## How I found the pressure for a chosen birefringence in GaCuO2 (R-3m)

I wanted to find the pressure at which GaCuO2 (R-3m) has a birefringence of -0.1735, give or take 0.0009, and used PBEsol+U in VASP to get there. I took the crystal structures from an earlier relaxation with r2SCAN and did not relax them again. The only settings I can do runs at are 0, 2.5, 5, 7.5 and 10 GPa.

At 7.5 GPa the first calculation gives -0.1711. That is too high, and one run doesn't tell me which way to go, so I made a second run at 5 GPa. It gives -0.1663. The change moved away from the target, so the next run was at 10 GPa, in the other direction, which gives -0.1754. The target of -0.1735 lies between the results for 7.5 GPa and 10 GPa, which are neighbouring settings, but neither result is within the tolerance. The closer one is 10 GPa, with -0.1754. A straight line between the two results reaches the target at about 8.9 GPa.

The table below lists all of these runs in the order I ran them.

| pressure (GPa) | birefringence, extraordinary less ordinary index |
|---|---|
| 7.5 | -0.1711 |
| 5 | -0.1663 |
| 10 | -0.1754 |